Calculations with MACE-MPA-0 in MACE determine the biaxial strain in the (0001) plane at which the density of Ba2N (R-3m) comes to 4.36 g/cm³, within 0.02 g/cm³. The available settings are limited to -2.4, -1.2, 0, +1.2 and +2.4 %.

The search starts at −1.2 %, which gives 4.54 g/cm³. It is known that stretching a crystal usually lowers its density. The value so far being too high, +1.2 % was chosen next and gave 4.37 g/cm³. This is within the tolerance. The search ends after two runs.